Target transverse speed of sound: 2.8 km/s, within 0.1 km/s. Candidates: 9 crystals of space group Pmm2 that contain arsenic. Calculated one by one, PBEsol, VASP. The table lists the volume per atom for each candidate. These values come from earlier calculations.

```
candidate     volume per atom (Å³)
Ga2In2Sb3As                   29.9
Ga4As3P                       22.0
AlGaIn2SbAs3                  26.8
Ga2In2Bi3As                   32.2
GaTlAsP                       24.7
Al4Sb2AsP                     25.3
GaB3SbAs3                     16.8
Al2Ga2SbAs3                   24.2
AlInAsP                       24.0
```

Earlier results on crystals of space group Pmm2 that contain arsenic: as the volume per atom rises, the transverse speed of sound mostly falls. A larger volume per atom usually means a lower transverse speed of sound. This guides which candidate to try.

First calculation, Ga4As3P: 3.0 km/s.

Too high. Next comes AlInAsP, whose volume per atom is larger at 24.0 Å³. Its result is 2.9 km/s.

This crystal is the one we wanted. Search done after two runs.